Runs with MACE-MPA-0 in MACE are used to locate the pressure at which the density of VInSnC (P3m1) equals 6.29 g/cm³, within 0.01 g/cm³. Runs can be set up at 0, 0.5, 1, 1.5 and 2 GPa. Intermediate settings are not possible.

The first calculation, at 0 GPa, yields 6.24 g/cm³.

The value is too low. Pressure raises the density, so the search moves to 1 GPa, which gives 6.34 g/cm³.

A linear estimate gives about 0.50 GPa. Run at 0.5 GPa, nearest possible: 6.29 g/cm³.

That meets the target 6.29 g/cm³ within tolerance. Search stopped after three runs.